The question is at which thickness of a film with (100) faces the work function of RuO2 (rutile) reaches 5.502 eV. A tolerance of 0.010 eV is allowed. Calculations with PBE in CP2K answer it. We can run the calculation at 4.5, 6.7, 8.9 and 11.2 Å, and at no other setting.

First run: at 8.9 Å, the value is 5.724 eV. The value lies above the target. The direction is not yet known. So we try 4.5 Å, which gives 5.499 eV. The target of 5.502 eV is met within the tolerance. The search stops here.